We look for the pressure at which the volume per atom of Al (fcc) equals 15.17 Å³, allowing a tolerance of 0.09 Å³. The answer comes from calculations with EAM in LAMMPS. The runs were limited to 0, 3, 6, 9 and 12 GPa, and any answer has to be chosen from among these settings.

The search starts at 0 GPa, and the value there is 16.61 Å³.
The value so far is too high. Since pressure lowers the volume per atom, the next setting to try is 6 GPa, which gives 15.55 Å³.
A straight line through the last two runs reaches the target at about 8.2 GPa. The nearest available setting is 9 GPa, which gives 15.12 Å³.
With 15.12 Å³ at 9 GPa, the target is met, and we stop after three runs.